For InAs (zinc blende), we look for the share of As replaced by N that brings the volume per atom to 15.4 Å³, within 0.6 Å³. Each setting is calculated with PBEsol, using VASP. Only the following settings can be run: 0, 25, 50, 75 and 100 %.

Starting at 25 %, the value comes out as 24.5 Å³. Too high. One run alone does not tell which way to move, so a second run follows at 0 %, giving 28.2 Å³. A straight line through the last two runs reaches the target at about 86 %. The nearest available setting is 75 %, which gives 18.2 Å³. A linear estimate through the two latest runs points to about 96 %. Taking the nearest setting, 100 %, we obtain 15.5 Å³. The result falls within the tolerance. No further runs are needed.